Runs with PBEsol in VASP search for the pressure that brings the lattice parameter a of Ta2MoO8 (Cmm2) to 3.7302 Å, within 0.0040 Å. Runs are possible only at 0, 5, 10 and 15 GPa.

Run one: 0 GPa, giving 3.7888 Å.

Current value: too high. It is known that pressure usually shortens the lattice parameters. Accordingly, 5 GPa comes next and gives 3.7582 Å.

By a linear estimate, the target lies near 9.6 GPa. The next run uses the nearest setting, 10 GPa, and returns 3.7301 Å.

This lies within the tolerance. Done in three runs.